# A prescribed band gap for ZrHfO4 (Cmmm) and the biaxial strain in the (001) plane required to reach it

The aim is to find the biaxial strain in the (001) plane that brings the band gap of ZrHfO4 (Cmmm) to 3.56 eV, within 0.01 eV. This is done by a sequence of calculations with PBE in FLEUR. The settings open to calculation are restricted to 0, +0.5, +1 and +1.5 %.

A value of 3.60 eV results from the first run, at 0 %. The first run was made at the outermost setting available, and the value it gave lies above the target. Only settings on one side therefore remain, and the next run is made at +1 %, which gives 3.53 eV. If the last two runs are joined by a straight line, the target is reached at about +0.57 %. The nearest setting that can be used is +0.5 %, where the value is 3.57 eV. With this result the target of 3.56 eV is reached within the tolerance, and the search is ended.